# Locating the wanted mean nearest-neighbour distance among crystals of space group I4mm that contain nitrogen

Goal: a mean nearest-neighbour distance of 2.11 Å, within 0.01 Å, among 11 crystals of space group I4mm that contain nitrogen. One candidate per run, calculated with PET-OMAD-S in UPET.

The mean atomic mass of each candidate is already known:

| candidate | mean atomic mass (u) |
|---|---|
| Ti2VCN2 | 31.1 |
| Sc3AlInN5 | 34.7 |
| Hf2TiNb2N5 | 66.1 |
| Zr2Hf2TiN5 | 65.7 |
| Ti2NbC2N | 37.8 |
| ZrAlMoN3 | 42.7 |
| ScAlGaN3 | 30.6 |
| YSc3InN5 | 40.9 |
| ZrTiMoN3 | 46.2 |
| YScInN3 | 48.5 |
| YScBN3 | 31.1 |

The choice is guided by earlier results for crystals of space group I4mm that contain nitrogen: a higher mean atomic mass there mostly comes with a larger mean nearest-neighbour distance.

1. First, Hf2TiNb2N5 is calculated. Its mean nearest-neighbour distance is 2.16 Å.
2. This is too high, so the next candidate has a lower mean atomic mass: Zr2Hf2TiN5, with 65.7 u. It gives 2.18 Å.
3. For Zr2Hf2TiN5, the result moved the wrong way despite its mean atomic mass, so the rule of thumb is not exact. The search goes on. To lower the result, YScInN3 is tried, with a lower mean atomic mass of 48.5 u. It gives 2.26 Å.
4. The result for YScInN3 moved away from the target, against the rule of thumb, so mean atomic mass is not all that counts. The search continues. Next, with a lower mean atomic mass: Ti2NbC2N (37.8 u), giving 2.11 Å.

The crystal therefore meets the target 2.11 Å, which completes the search.